## Screening crystals that contain cadmium for a target effective hole mass

Calculations with GPAW at the GLLB-SC level were carried out candidate by candidate to find which of 11 crystals that contain cadmium has an effective hole mass of 0.266 mₑ within 0.007 mₑ. Prior to these calculations, all structures were relaxed with PBEsol.

Earlier calculations provide the minimum direct gap for every candidate, as summarized below.

| candidate | structure | minimum direct gap (eV) |
|---|---|---|
| ZnCd6S7 | Cm | 2.45 |
| Mg2Cd4Te5Se | Pmm2 | 2.14 |
| ZnCdSeS | R3m | 2.27 |
| Zn3Cd3SeS5 | P3m1 | 2.39 |
| Zn3CdHgTe5 | Cm | 1.21 |
| Cd3HgSeS3 | Pm | 1.31 |
| Cd6TeSeS4 | R3 | 1.80 |
| Zn2Cd2Te2SeS | P3m1 | 1.45 |
| Cd4SeS3 | Pm | 2.07 |
| Zn2CdS3 | P3m1 | 2.85 |
| MgCdTe2 | R3m | 2.41 |

Since earlier results for crystals that contain cadmium show that a larger minimum direct gap mostly goes with a larger effective hole mass, the candidates are chosen with this in mind. Calculated first, Zn3CdHgTe5 has an effective hole mass of 0.172 mₑ. As the result is too low, Cd6TeSeS4 was taken next because of its larger minimum direct gap, 1.80 eV, and it gives 0.376 mₑ. A linear estimate from the last two results places the target near a minimum direct gap of 1.48 eV. The closest remaining candidate is Zn2Cd2Te2SeS, with 1.45 eV. It gives 0.266 mₑ. This matches the target of 0.266 mₑ within the tolerance, so this crystal is the one in question.